## Search among crystals of two elements for a given bulk modulus

Task: among 12 crystals of two elements, find one with a bulk modulus of 195.7 GPa (tolerance 10.0 GPa). Method: AM05, in SIESTA, one candidate per run. Values of formation energy from earlier calculations are as follows.

```
candidate,structure,formation energy (eV/atom)
MgO,rock salt,-2.75
LiAg7,Fm-3m,-0.06
VC,rock salt,-0.54
HfN,rock salt,-2.06
ZrO2,P4_2/nmc,-3.50
HfSi2,Fddd,-0.67
LiLa3,Cu3Au type,0.16
CdS,wurtzite,-0.60
SrLa,R-3m,0.11
AlN,wurtzite,-1.49
InN,rock salt,0.06
VN,rock salt,-1.30
```

In earlier results for crystals of two elements, the bulk modulus is mostly lower where the formation energy is higher. This is used to select among the candidates. Run 1, MgO: 142.3 GPa. Below the target, so the choice moves to a lower formation energy. ZrO2 (-3.50 eV/atom) gives 198.8 GPa. The target is 195.7 GPa, and this crystal meets it. Total: two runs.